Question: which share of Se replaced by As gives BaTiSe3 (P3m1) a lattice parameter c of 7.4963 Å, to within 0.0020 Å? Runs with UPET 0.3.1 at the PET-OMat-S level settle it. The possible settings are 0, 5.56, 11.11 and 16.67 %, and no others.

A first calculation at 16.67 % yields 7.4472 Å. With the first run at an extreme setting and its value too low, the search can only continue to one side. 11.11 % gives 7.4519 Å. The last step went the right way but not far enough, so the next run is at 5.56 %. It gives 7.4774 Å. From a straight line through the last two runs, the estimate is 1.4 %. The run at 0 %, nearest to it, gives 7.4963 Å. That is within tolerance, so no further run is needed. The search took four runs.